**Pressure needed for a chosen density in TaNbC2 (P-6m2)**

Target: a density of 10.061 g/cm³ for TaNbC2 (P-6m2), within 0.030 g/cm³. I vary the pressure and calculate with PBE, using VASP. I have no settings other than 0, 5, 10 and 20 GPa to work with.

At 0 GPa the result is 9.367 g/cm³. Current result: too low. Because pressure raises the density, the next setting is 10 GPa. It gives 9.728 g/cm³. Drawing a straight line through the last two results, I expect the target at about 19.2 GPa. At 20 GPa, the nearest setting, the result is 10.055 g/cm³. Done. 20 GPa gives 10.055 g/cm³, close enough to 10.061 g/cm³.